Among 15 crystals of space group Pa-3, we search for one whose formation energy is −0.405 eV/atom within 0.050 eV/atom. The candidates are calculated one by one with PBEsol, using VASP.

For each candidate, the volume per atom from earlier calculations is listed here.

```
candidate	volume per atom (Å³)
MnS2	13.39
WAs2	19.37
CdO2	12.51
PtSb2	22.46
GeP2	17.39
AuSb2	24.74
MgF2	10.05
AlSb	26.55
WSb2	24.25
CuBr	19.44
SnP2	20.78
RhSe2	17.92
SiAs2	18.28
SiP2	15.37
OsTe2	21.79
```

For crystals of space group Pa-3, earlier calculations show that the formation energy is mostly higher where the volume per atom is larger. We made use of this trend when choosing candidates. For GeP2, the first candidate, the calculated formation energy is 0.022 eV/atom. Too high, so we move to a smaller volume per atom. The candidate SiP2 has 15.37 Å³ and gives −0.212 eV/atom. A linear estimate from the last two results gives a volume per atom of about 13.70 Å³. The closest remaining candidate is MnS2, at 13.39 Å³. It gives −0.607 eV/atom. The search is stopped at this point. Taken together, the results and the search rule place the volume per atom of the wanted crystal between 13.39 Å³ and 15.37 Å³, with −0.405 eV/atom as the aim. No untried candidate has a volume per atom inside that interval. The nearest value we obtained was −0.212 eV/atom, for SiP2.